## Candidates from crystals of two elements with a prescribed volume per atom

We sought, among 10 crystals of two elements, a crystal with a volume per atom of 7.9 Å³, within 0.5 Å³. The volume per atom was calculated for one candidate at a time with PET-OMAD-S+D3(BJ) in UPET.

The mean atomic mass of each candidate is already known and is listed below.

| candidate | structure | mean atomic mass (u) |
|---|---|---|
| GaN | rock salt | 42 |
| SiO2 | P3_221 | 20 |
| ZrSe2 | P4_2/nmc | 83 |
| ZrO2 | P2_1/c | 41 |
| GeO2 | P3_221 | 35 |
| MgSe | wurtzite | 52 |
| PbF4 | C2/c | 57 |
| SiS2 | I-42d | 31 |
| FeAs2 | Pnnm | 69 |
| CO2 | Fddd | 15 |

Previous results for crystals of two elements show a general tendency for the volume per atom to be larger when the mean atomic mass is higher, and candidates were chosen with this in mind.

1. For SiO2, taken first, the result is 12.3 Å³.
2. As the result exceeds the target, we turned to CO2, whose mean atomic mass is lower (15 u). The calculated value is 8.1 Å³.

Its value matches the target of 7.9 Å³ within the tolerance, so this is the crystal being looked for.